To find the biaxial strain in the (10-10) plane at which Li2Mg3Au (P-3m1) has a strain normal to the plane of 0.726 % (within 0.080 %), I ran a series of RPBE calculations with SIESTA. Keep in mind that the available settings are limited to -1.5, -0.75, +0.75 and +1.5 %.

At +0.75 %, the first result is −0.391 %.
Because a crystal that is stretched in a plane usually gets thinner across it, a result that is too low points toward −1.5 %. Running that setting gives 0.781 %.
That falls within the tolerance, so no further runs are needed.
If the value is to be 0.726 % exactly, interpolation between the runs gives about −1.394 %.